The task: find the biaxial strain in the (001) plane at which Al (fcc) has a c-axis Drude plasma energy of 12.38 eV, to within 0.02 eV. We compute with r2SCAN in the unnamed code. Only -1.5, -0.75, +0.75 and +1.5 % are available as settings for the runs.

The first run, at +0.75 %, gives 12.23 eV.

Since the value is too low and the direction unknown, we add a run at −0.75 %. It returns 12.39 eV. We accept this result, since it falls within the tolerance around the target 12.38 eV. The search ends after two runs.